### Selecting from crystals that contain hafnium by mean nearest-neighbour distance

We seek, among 17 crystals that contain hafnium, a crystal with a mean nearest-neighbour distance of 2.727 Å. A deviation of 0.040 Å is accepted. Each candidate is calculated separately with PET-OMAD-S, using UPET 0.3.1.

For every candidate, the mean atomic mass is already known. The table lists it.

| candidate | structure | mean atomic mass (u) |
|---|---|---|
| HfW2 | cubic Laves | 182 |
| HfAlPd2 | I4/mmm | 105 |
| HfSi2O6 | C2 | 37 |
| HfVSiGe | Pmm2 | 83 |
| CaHfCd2Sn4 | P4/mmm | 115 |
| MgHfP2 | R-3m | 66 |
| HfTiW2O8 | Pmmm | 60 |
| HfPbS3 | cubic perovskite | 96 |
| Hf3NbB8 | P6/mmm | 60 |
| Zr2HfNb2N5 | R3m | 62 |
| Hf3C2N | C2/m | 96 |
| Zr3Hf | Imm2 | 113 |
| ScHfCo4Si4 | Cmmm | 57 |
| Sr3Hf2SnO9 | P-3m1 | 59 |
| HfTi3N4 | P4/mmm | 47 |
| HfTaNb2N4 | P2/m | 75 |
| HfZnCu2Se4 | I-4 | 86 |

For crystals that contain hafnium, earlier results indicate that the mean atomic mass and the mean nearest-neighbour distance tend to rise together. This informs which candidate to try.

A first calculation, for Zr3Hf, gives a mean nearest-neighbour distance of 3.124 Å. The result lies above the target. We therefore turn to a crystal with a lower mean atomic mass: HfTaNb2N4, at 75 u. Its value is 2.191 Å. The value is too low. A higher mean atomic mass is called for, so HfAlPd2 comes next (105 u). The result is 2.751 Å. The search is complete after three runs. This is the crystal sought.